## Matching a required density among crystals that contain magnesium

Of 11 crystals that contain magnesium, one is sought whose density comes to 4.450 g/cm³, within 0.070 g/cm³. Each candidate is calculated in turn with PBEsol in VASP 6.6.1.

Known values of the mean atomic mass for all candidates:

| candidate | structure | mean atomic mass (u) |
|---|---|---|
| LiY2MgNi | Cmmm | 53.55 |
| MgCdO2 | P3m1 | 42.18 |
| MgCd2Sn2S5 | Imm2 | 64.68 |
| Mg3CdCu4O8 | Pm | 35.47 |
| Mg2HgSeS2 | Imm2 | 65.38 |
| MgCd4Te5 | I-4m2 | 111.19 |
| Mg2C | antifluorite | 20.21 |
| Mg2Zn3CdS6 | P31m | 45.79 |
| CaMgO2 | R-3m | 24.10 |
| Sr4MgTi3O10 | I4/mmm | 37.69 |
| Mg4SeO3 | Pm-3m | 28.02 |

Earlier results for crystals that contain magnesium show that those with a higher mean atomic mass mostly have a higher density. This guides the choice among the candidates. For the first candidate, Mg2C, the density comes out as 2.523 g/cm³. The value is too low. With a higher mean atomic mass of 65.38 u, Mg2HgSeS2 is next and gives 4.425 g/cm³. This is the crystal that was looked for, and the search stops here.